Calculations with PBEsol in VASP 6.6.1 were run one candidate at a time to find which of 8 films that contain strontium had a surface energy of 0.631 J/m², within 0.030 J/m².

The mean nearest-neighbour distance of each candidate was already known from earlier calculations and is listed below.

\begin{tabular}{lrrr}
\hline
candidate & crystal structure & film & mean nearest-neighbour distance (Å) \\
\hline
SrPdPtAs2(110) & P4/nmm & 8.9 Å & 2.610 \\
Sr2ZrHfN4(010) & C2/m & 5.0 Å & 2.246 \\
BaSrBi(100) & Imm2 & 10.3 Å & 3.424 \\
SrSnS3(010) & Pnma & 7.7 Å & 2.515 \\
SrCo2P2(101) & I4/mmm & 7.1 Å & 2.322 \\
Sr2ScVO6(100) & I4/m & 5.5 Å & 1.931 \\
SrCaF4(11-20) & R-3m & 7.9 Å & 2.320 \\
SrZn2Sb2(10-11) & P-3m1 & 6.9 Å & 2.729 \\
\hline
\end{tabular}

The choice of the next candidate followed earlier results for films that contain strontium, in which a larger mean nearest-neighbour distance was mostly accompanied by a lower surface energy.

The calculation for the first candidate, BaSrBi(100), gave 0.398 J/m².

The result was below the target, and we moved to a smaller mean nearest-neighbour distance with SrZn2Sb2(10-11) (2.729 Å), which gave 0.614 J/m².

With this result close enough to 0.631 J/m², the search among the crystals was complete.